The question addressed here is at which pressure the mean nearest-neighbour distance of TaVN2 (P-6m2) reaches 2.089 Å, within 0.001 Å, and calculations with ABINIT at the LDA level are used to answer it. Calculations are available only at 0, 3, 6 and 12 GPa, so the answer has to be drawn from these settings.

A calculation at 0 GPa provides the starting value of 2.096 Å. The result so far was too high, and since pressure usually brings the atoms closer together, the next run used 6 GPa, which gave 2.084 Å. Linear estimation from the two most recent results places the target near 3.5 GPa. The closest setting on offer is 3 GPa, where the result is 2.090 Å. With 2.090 Å at 3 GPa, the target of 2.089 Å is met after three runs.